# Ag3Sn (Pmmn): matching a target transverse strain by varying the strain along [010] under uniaxial stress

We searched for the strain along [010] under uniaxial stress that gave Ag3Sn (Pmmn) a transverse strain of 0.505 %, within 0.050 %. The calculations used r2SCAN+SOC in the unnamed plane-wave code. Runs were possible only at -1.5, -0.75, +0.75 and +1.5 %.

First we tried -0.75 %. That gave 0.264 %. A crystal that is stretched in one direction usually shrinks across it. The value so far was too low, so this fixed the side to search. We ran -1.5 % and obtained 0.529 %. That fell within the tolerance. No further run was needed.